Search among crystals of space group P-4m2 for a specified bulk modulus

To find which of 16 crystals of space group P-4m2 has a bulk modulus of 17 GPa within 4 GPa, calculations with AM05 in SIESTA were carried out candidate by candidate. Values of the volume per atom, obtained in earlier calculations, are available for all candidates and are listed below.

| candidate | volume per atom (Å³) |
|---|---|
| In2PN | 20.520 |
| CuAgBr2 | 26.127 |
| Hg2TeSe | 31.280 |
| Cd2SeS | 26.339 |
| NaAgHgTe2 | 29.398 |
| Al4AsP3 | 21.335 |
| Mg2SeS | 24.955 |
| Rb3K3Ag2O2 | 32.438 |
| Si3Sn | 23.576 |
| Be2TeS | 17.831 |
| YGaN2 | 14.651 |
| Rb3K3Cu2O2 | 31.584 |
| GaBN2 | 8.432 |
| GaInAs2 | 25.976 |
| Si3C | 14.723 |
| Si3Ge | 20.987 |

For crystals of space group P-4m2, earlier results indicate that the bulk modulus is mostly lower where the volume per atom is larger. This was taken into account when the candidates were chosen. A value of 38 GPa was obtained for the first candidate, CuAgBr2. As the value exceeded the target, NaAgHgTe2, whose volume per atom is larger at 29.398 Å³, was calculated next and gave 39 GPa. The result for NaAgHgTe2 moved away from the target, contrary to the rule of thumb, so the volume per atom does not alone determine the outcome. The search was continued. A crystal with a larger volume per atom was needed after this high value, and Rb3K3Cu2O2, at 31.584 Å³, was calculated, giving 20 GPa. With this, the sought crystal was found after three runs in total.